**Pressure required for a specified lattice parameter c in CaBr2 (rutile)**

At which pressure does the lattice parameter c of CaBr2 (rutile) come to 4.255 Å, within 0.006 Å? Calculations with r2SCAN in VASP 6.6.1 answer this. Only the settings 0, 1, 2 and 3 GPa can be run.

Run 1 at 0 GPa: 4.367 Å. Value so far: too high. Known behaviour: pressure usually shortens the lattice parameters. Next setting: 2 GPa, result 4.290 Å. The last two runs, joined by a straight line, give an estimate of about 2.9 GPa. The next run is at 3 GPa, the nearest setting available, and gives 4.257 Å. The result meets the target of 4.255 Å within tolerance. The search ends after three runs.